# Searching among crystals that contain zirconium for a target band gap

Calculations with HSE06@PBE in GPAW are used, one candidate at a time, to find which of 10 crystals that contain zirconium has a band gap of 1.760 eV to within 0.040 eV. Before these calculations, all structures were relaxed with rev-vdW-DF2. The mean atomic mass is already known for every candidate and is listed below.

\begin{tabular}{lr}
\hline
candidate & mean atomic mass (u) \\
\hline
ZrZnGe2O5 (P3m1) & 42.43 \\
ZrPtSe2S2 (Pm) & 84.73 \\
Zr3Se5S (P3m1) & 77.84 \\
ZrPtSe3S (Pm) & 92.55 \\
ZrSnSe4 (P-3m1) & 87.64 \\
ZrPtS4 (P-3m1) & 69.09 \\
Zr3Hf2Se3S7 (P3m1) & 72.80 \\
ZrS2 (CdI2 type) & 51.78 \\
ZrHfPtSe6 (R3) & 104.29 \\
ZrSnS4 (P-3m1) & 56.36 \\
\hline
\end{tabular}

Earlier results for crystals that contain zirconium show that those with a higher mean atomic mass mostly have a smaller band gap. This guides the choice among the candidates.

A first calculation for ZrHfPtSe6 yields 1.134 eV. With the value too low, Zr3Se5S follows, having a lower mean atomic mass of 77.84 u. It gives 1.073 eV. Contrary to expectation, the value for Zr3Se5S moves away from the target. Clearly mean atomic mass is not the only factor, and the search continues. Since the value is too low, a crystal with a lower mean atomic mass is chosen next. This is ZrS2, with 51.78 u, and it gives 1.780 eV. Since the result is close enough to the target of 1.760 eV, this is the crystal sought, found after three runs.